The minimum direct gap across crystals of space group Imm2 that contain nitrogen and a match to the target

The question was which of these 10 crystals of space group Imm2 that contain nitrogen reaches a minimum direct gap of 1.1 eV, give or take 0.1 eV. I worked through them one by one with r2SCAN in the unnamed code. The table below lists the formation energy of each candidate, which I took from earlier calculations.

```json
[
  {"candidate": "AlGa2N3", "formation energy (eV/atom)": -0.968},
  {"candidate": "YScInN3", "formation energy (eV/atom)": -1.317},
  {"candidate": "Y2Sc2Ga2InN7", "formation energy (eV/atom)": -1.137},
  {"candidate": "Ga2InN3", "formation energy (eV/atom)": -0.431},
  {"candidate": "Al5AsP3N", "formation energy (eV/atom)": -0.717},
  {"candidate": "ScGa2N3", "formation energy (eV/atom)": -0.992},
  {"candidate": "In5AsP3N", "formation energy (eV/atom)": -0.229},
  {"candidate": "YSc3InN5", "formation energy (eV/atom)": -1.650},
  {"candidate": "Ga5AsP3N", "formation energy (eV/atom)": -0.387},
  {"candidate": "Sc2Al2Ga2InN7", "formation energy (eV/atom)": -0.944}
]
```

I chose with one rule in mind: for crystals of space group Imm2 that contain nitrogen, earlier results show the formation energy and the minimum direct gap mostly move in opposite directions, so a higher formation energy points to a smaller minimum direct gap.

The first candidate was YScInN3. Its minimum direct gap is 2.0 eV.

The result exceeded the target, and a candidate with a higher formation energy was chosen, Sc2Al2Ga2InN7 at −0.944 eV/atom. This gave 1.9 eV.

Too high. Next I took Ga2InN3, whose formation energy is higher (−0.431 eV/atom), and got 1.1 eV.

So this is the crystal I was looking for, and I stopped after three runs.